Finding the biaxial strain in the (11-20) plane at which the band gap of Zn4SeS3 (P3m1) is 2.510 eV, within 0.010 eV, took several HSE06@PBE calculations in GPAW 26.7.0, which I describe below. I should add that the structures used here had already been relaxed with PBEsol. Runs are possible only at 0, +0.5, +1 and +1.5 %, so that is the set of settings to choose from.

My starting point was +1 %, and the result there was 2.587 eV. Since the result was too high and one point alone gives no direction, I added a run at +1.5 %, which came out at 2.505 eV. Since this lies within the tolerance, the search was complete after two runs.